### Tuning the transverse strain of Sr3Ti2SnO9 (P4/mmm) by strain along [100] under uniaxial stress

The task is to determine the strain along [100] under uniaxial stress that brings the transverse strain of Sr3Ti2SnO9 (P4/mmm) to 0.255 %, allowing a deviation of 0.060 %. Each run is a MACE-MPA-0 calculation in MACE. Consider only -2.4, -1.2, +1.2 and +2.4 %, since runs at any other setting are not possible here.

The run at +2.4 % returns −0.535 %. The value so far is too low. Since a crystal that is stretched in one direction usually shrinks across it, the next setting is −1.2 %. It gives 0.293 %. This lies within the tolerance, and the search ends. The exact value 0.255 % corresponds, by interpolation between runs, to about −1.03 %.